**The share of Zr replaced by Ta needed for a chosen mean nearest-neighbour distance in Zr6NiGe2 (P-62m)**

For Zr6NiGe2 (P-62m), which share of Zr replaced by Ta brings the mean nearest-neighbour distance to 2.59 Å, within 0.01 Å? We calculate it with PBEsol, using VASP. Any run has to use one of 0, 33.3, 50, 83.3 and 100 %. Settings in between are not available.

The first run, at 33.3 %, gives 2.68 Å. This is above the target, and one run is not enough to know which way to move. At 0 % the result is 2.74 Å. Drawing a line through the last two points puts the target near 83 %. We take 83.3 %, the closest option, and get 2.61 Å. A straight line through the last two runs reaches the target at about 96 %. The nearest available setting is 100 %, and it gives 2.59 Å. This is close enough to 2.59 Å, within the tolerance. The search ends after four runs.

All the runs so far appear below, from first to last.

| share replaced (%) | mean nearest-neighbour distance (Å) |
|---|---|
| 33.3 | 2.68 |
| 0 | 2.74 |
| 83.3 | 2.61 |
| 100 | 2.59 |